**Among crystals of space group C2, a crystal with the wanted minimum direct gap**

Which of 12 crystals of space group C2 has a minimum direct gap of 2.143 eV, within 0.100 eV? To answer this, we run PBE calculations in GPAW, one candidate at a time.

Each candidate's formation energy is known from earlier calculations. The values are as follows.

```
candidate,formation energy (eV/atom)
Si2SnCO8,-1.8452
In2CdTe2Se2,-0.4793
Sc2TaNbO8,-3.0864
Mg2Cd2P2BrCl,-0.7445
TiSi3O8,-2.7572
Na6TeSCl2,-1.2413
Al2Ag2TeSe3,-0.5444
Zr3Hf3Si2O16,-3.2242
SiGeSn2O8,-1.7250
SnO2,-1.2834
Zr3Ge3N8,-0.6309
TiWBi2O8,-1.9932
```

The choice follows a trend from earlier results. In crystals of space group C2, the minimum direct gap is mostly smaller when the formation energy is higher. Our first calculation treats Zr3Hf3Si2O16 and gives a minimum direct gap of 4.155 eV. With the result above the target, we turn to a higher formation energy. The candidate SnO2 has a formation energy of -1.2834 eV/atom and gives 2.263 eV. A straight line through the last two results places the target at a formation energy of about -1.1603 eV/atom. Of the remaining candidates, Na6TeSCl2 comes closest (-1.2413 eV/atom), and it gives 2.180 eV. The result falls within the tolerance, so this is the crystal the search is after.